## Matching a wanted effective hole mass among crystals of three elements

The goal is a crystal with an effective hole mass of 0.13 mₑ, within 0.03 mₑ, from a pool of 9 crystals of three elements. Calculations with PBE, run in VASP, check the candidates one by one.

Earlier calculations supply one number per candidate, the minimum direct gap:

```
candidate     structure  minimum direct gap (eV)
Y4S5O                Cm                      2.3
TaCu3Se4          P-43m                      2.0
Al4As3P              Cm                      1.8
LiInS2            I-42d                      2.2
Na4Br3Cl          Pm-3m                      4.3
AlBiO3             R-3c                      2.7
Al2InAs3           P3m1                      0.6
Sr3PbF8           Pm-3m                      5.7
HfNiSn     half-Heusler                      1.1
```

Among crystals of three elements, a larger minimum direct gap has mostly gone with a larger effective hole mass in earlier results, and the search uses this to pick candidates.

The search starts with Al4As3P, whose effective hole mass turns out to be 0.26 mₑ. The result lies above the target. We move to a crystal with a smaller minimum direct gap, HfNiSn (1.1 eV), and get 0.55 mₑ. Here the rule of thumb fails: HfNiSn takes the result away from the target. Clearly the minimum direct gap is not the whole story, and the search goes on. Since the result is too high, the search turns to Al2InAs3, whose minimum direct gap is smaller at 0.6 eV. Its result is 0.14 mₑ. This crystal meets the target, and the search stops here.